The question was which of 9 crystals with the cubic Laves structure reaches a Debye temperature of 461.11 K within 9.00 K, and we answered it by calculating one candidate at a time with PET-OMAD-S in UPET. The candidates and their known mean atomic mass are as follows.

| candidate | mean atomic mass (u) |
|---|---|
| SrAl2 | 47.19 |
| SrRh2 | 97.81 |
| LuRh2 | 126.93 |
| CdPt2 | 167.52 |
| BaPt2 | 175.83 |
| CaAl2 | 31.35 |
| ZrW2 | 152.97 |
| LaPt2 | 176.36 |
| ScAl2 | 32.97 |

Among crystals with the cubic Laves structure, a higher mean atomic mass has mostly gone with a lower Debye temperature in earlier results, and this guides which candidate to try.

The search began with BaPt2, with a result of 214.93 K. This is too low, so we turned to a crystal with a lower mean atomic mass: SrAl2, whose mean atomic mass is 47.19 u, gives 374.64 K. The result is under the target, so the next choice was CaAl2, with its lower mean atomic mass of 31.35 u. It gives 457.85 K. This lies within the tolerance around the target of 461.11 K, so this crystal is the one sought, found after three runs.